The task is to find, among 16 crystals that contain molybdenum, a crystal whose density of states at the Fermi level is 0.250 states/eV per atom, allowing a deviation of 0.040 states/eV per atom. We calculate the candidates one after another with PBE in VASP. Earlier calculations have already given the mean nearest-neighbour distance of every candidate. These values are collected in the following table.

```
candidate  structure  mean nearest-neighbour distance (Å)
NbMoO4          Cmmm                                 2.01
Nb2NiWMo4     P4/mmm                                 2.74
NbNiMo2      Heusler                                 2.70
TaMo            Cmmm                                 2.76
WMoN2           Pmm2                                 2.18
TiMo            Cmmm                                 2.67
HfMo3N4       P4/mmm                                 2.15
CoNiMo          I4mm                                 2.53
TiNbMo2      Heusler                                 2.77
NbAlMo2      Heusler                                 2.75
TiMo            R-3m                                 2.69
RuMoSi         P-62m                                 2.46
WMoO5           I4mm                                 1.88
TiAl6Mo       P4/mmm                                 2.70
HfMoN2         P-3m1                                 2.23
MoO2        P4_2/mnm                                 2.01
```

Earlier results for crystals that contain molybdenum show that those with a larger mean nearest-neighbour distance mostly have a higher density of states at the Fermi level. We use this trend to guide our choice.

1. Our starting candidate is WMoN2, whose density of states at the Fermi level is found to be 0.543 states/eV per atom.
2. We are above the target, so we look for a smaller mean nearest-neighbour distance. The choice falls on MoO2, with 2.01 Å, which gives 0.238 states/eV per atom.

Its value matches the target of 0.250 states/eV per atom within the tolerance, so this crystal is the one we sought.